We want the pressure at which NiPtSi2 (Pmc2_1) has a maximum zone-centre phonon frequency without LO shift of 421.5 cm⁻¹, to within 2.0 cm⁻¹. The runs use PBEsol in the unnamed code. The available settings are 0, 5, 10 and 15 GPa. There are no runs at any other setting.

First run, at 0 GPa: 409.0 cm⁻¹. Too low at an extreme setting means the search can only move one way. The next run uses 5 GPa and returns 422.3 cm⁻¹. This lies within the tolerance of the target, and the search is done.